# Finding the share of Ga replaced by In that gives AlGa3O6 (Cm) the wanted band gap

At which share of Ga replaced by In does the band gap of AlGa3O6 (Cm) reach 2.1 eV, within 0.1 eV? We answer this with RPBE calculations in GPAW 26.7.0. We relax the crystal structures with PBE before these calculations. The workflow accepts only 0, 33.3, 66.7 and 100 % as settings, so the answer has to come from this list.

The first run, at 100 %, gives 1.0 eV. We begin at the edge of the range and get a value that is too low. This leaves one direction open, so we continue with 33.3 % and obtain 2.1 eV. This lies within the tolerance, so the search stops here after two runs.